For CaF2 (fluorite), I'm looking for the pressure that gives a minimum optical phonon frequency of 336 cm⁻¹ ± 5 cm⁻¹, using PBE in VASP. For this check, the available settings are 0, 4, 8 and 16 GPa, so the answer has to come from one of those.

Starting at 0 GPa gives 234 cm⁻¹.

The value from the first run is too low, and that run used the end setting of the range. So the only settings worth trying are on the opposite side. With 8 GPa the result is 290 cm⁻¹.

A linear estimate gives about 14.6 GPa. The closest available setting is 16 GPa, with 333 cm⁻¹.

That is within the tolerance, so the search stops here.